## Matching a target cohesive energy among crystals of space group R3m

The aim is to find, among 9 crystals of space group R3m, one with a cohesive energy of 4.651 eV/atom, give or take 0.070 eV/atom. Candidates are calculated one by one with AFQMC in the unnamed code with VASP 6.6.1. For the record, HSE06+D3 was used to relax the crystal structures before these values were calculated.

For every candidate, the mean atomic mass is known in advance, as the table shows.

<table>
<tr><th>candidate</th><th>mean atomic mass (u)</th></tr>
<tr><td>AgCN</td><td>45</td></tr>
<tr><td>InBiTe3</td><td>141</td></tr>
<tr><td>CSO</td><td>20</td></tr>
<tr><td>TeCO</td><td>52</td></tr>
<tr><td>InBiSe3</td><td>112</td></tr>
<tr><td>InBiS3</td><td>84</td></tr>
<tr><td>AuCN</td><td>74</td></tr>
<tr><td>SeCO</td><td>36</td></tr>
<tr><td>CuCN</td><td>30</td></tr>
</table>

Previous results for crystals of space group R3m point to a simple pattern. Where the mean atomic mass is higher, the cohesive energy is mostly lower, and the search follows that. We start with CuCN. Its cohesive energy comes out at 5.018 eV/atom. That is too high, so a crystal with a higher mean atomic mass is next: AgCN, whose mean atomic mass is 45 u. It gives 4.614 eV/atom. This crystal meets the target, so the search is done.